### Finding the biaxial strain in the (001) plane that gives Fe5Ni3Pt2 (P4/mmm) a set strain normal to the plane

Goal: a strain normal to the plane of −1.1 % ± 0.1 % for Fe5Ni3Pt2 (P4/mmm), by varying the biaxial strain in the (001) plane. Calculations: PBEsol, VASP 6.6.1. The search is restricted to the settings -1, -0.5, +0.5 and +1 %.

A first run at −1 % yields 1.1 %. The current value is too high. As a crystal that is stretched in a plane usually gets thinner across it, +0.5 % is the setting to try next. It gives −0.5 %. A straight line through the last two runs reaches the target near +1.06 %. The nearest available setting, +1 %, gives −1.1 %. This matches −1.1 % within the tolerance. The search ends after three runs.